Matching a specified electron affinity among films with (0001) faces

Target: electron affinity of 1.442 eV, tolerance 0.100 eV. Candidates: 10 films with (0001) faces. Method: WC. Program: SIESTA 5.4.2. Calculations are made one candidate at a time. Structural relaxation was performed separately, with PBEsol. Values of band gap for all candidates are available from earlier calculations and are given in the table.

| candidate | crystal structure | film | band gap (eV) |
|---|---|---|---|
| Al2O3(0001) | R-3c | 6.5 Å | 5.27 |
| SiO2(0001) | P3_221 | 5.5 Å | 3.55 |
| Ge3N4(0001) | P6_3/m | 6.2 Å | 1.20 |
| Lu2O3(0001) | P-3m1 | 5.7 Å | 3.34 |
| Si(0001) | P6_3/mmc | 9.5 Å, H-capped | 0.79 |
| Cu3AuO2(0001) | R-3m | 8.7 Å | 0.29 |
| Y2O3(0001) | R-3c | 5.0 Å | 2.70 |
| SiGe(0001) | R-3m | 19.2 Å, H-capped | 0.77 |
| TiZnO3(0001) | R-3 | 9.2 Å | 3.21 |
| La2O3(0001) | P-3m1 | 18.1 Å | 3.90 |

The choice is guided by earlier results for films with (0001) faces: in these, the electron affinity is mostly smaller where the band gap is larger.

1. Starting with Cu3AuO2(0001), the calculation yields an electron affinity of 5.214 eV.
2. To lower the result, La2O3(0001) is chosen, whose band gap is larger (3.90 eV). Its value is 1.485 eV.

This crystal is the one sought, and the search ends.